Which of 11 crystals that contain oxygen has a volume per atom of 10.67 Å³, within 0.20 Å³? Candidates are calculated one by one with r2SCAN in VASP 6.6.1.

Mean atomic mass, already available, per candidate:

```
candidate,mean atomic mass (u)
HfTi2VO8 (C2/m),37.76
CrW3O12 (Cm),49.72
TaNb3O8 (Pmmm),48.97
LaYTaNbO8 (C2),52.47
NaLaRu2O6 (Imm2),46.00
BaSrHfSnO6 (Pmmm),61.81
Ta2Pb3O8 (C2),85.50
AgBO2 (I-42d),37.67
TiPbTeO2 (P4/mmm),82.93
ZnGe2O5 (P-1),36.33
La2TiCoO6 (Fm-3m),48.06
```

Earlier results on crystals that contain oxygen show a trend: where mean atomic mass is higher, volume per atom is mostly larger. Candidates are chosen with this in mind.

Starting point LaYTaNbO8, result 13.07 Å³. The result is above target, so ZnGe2O5, with a lower mean atomic mass of 36.33 u, is next. It gives 10.44 Å³. Straight-line estimate for mean atomic mass: 37.74 u. Of the remaining crystals, HfTi2VO8 (37.76 u) comes closest. Result 10.75 Å³. This crystal is the one the search was looking for.